## Selecting a crystal by net spin moment per atom among elemental crystals

Here, 9 elemental crystals are candidates, and the task is to find one whose net spin moment per atom is 0.65 μB, within 0.07 μB. Net spin moment per atom is calculated for each in turn with LDA in FLEUR MaX-R8.1. Structures used here come from an earlier relaxation with PBE. For the candidates, earlier calculations provide the density of states near the Fermi level listed here.

| candidate | structure | DOS within 0.2 eV of the Fermi level (states/eV per atom) |
|---|---|---|
| Fe | fcc | 1.78 |
| Fe | bcc | 1.03 |
| Rh | Fd-3m | 2.37 |
| Co | Fd-3m | 1.37 |
| Co | P6_3/mmc | 0.98 |
| Ni | bcc | 1.90 |
| Co | fcc | 1.24 |
| Ni | hcp | 2.10 |
| Co | I4/mmm | 1.51 |

The choice is guided by earlier results for elemental crystals: those with a higher density of states near the Fermi level mostly have a smaller net spin moment per atom.

1. The first candidate is Co (P6_3/mmc), with a net spin moment per atom of 1.58 μB.
2. Too high. Next comes Co (I4/mmm), whose density of states near the Fermi level is higher at 1.51 states/eV per atom, and it gives 1.70 μB.
3. Against the rule of thumb, Co (I4/mmm) lies further from the target, which shows that density of states near the Fermi level alone does not decide. The search continues. Rh follows, as its density of states near the Fermi level of 2.37 states/eV per atom is higher and the last result was too high. The result is 0.00 μB.
4. The last two results, joined by a straight line, suggest a density of states near the Fermi level near 2.04 states/eV per atom. Next is Ni (hcp) (2.10 states/eV per atom), the closest remaining, with 0.60 μB.

That value lies within the tolerance, and the search among crystals ends here after four runs.